The thickness of a film with (010) faces is varied until the ionisation energy of OsP2 (Pnnm) lies within 0.01 eV of 5.61 eV. The ionisation energy is obtained with LDA in GPAW 26.7.0. The crystal structures had been relaxed beforehand with a different method, r2SCAN. Only the settings 8.8, 11.8, 14.7 and 17.7 Å are available for calculation.

The search starts at 17.7 Å, which gives 5.66 eV.

A value that is too high at the end of the range leaves only one direction open. This was the case for the first run. The next run used 14.7 Å. The calculation gave 5.61 eV.

This result matches the target of 5.61 eV within the tolerance. The search ends here, after two runs.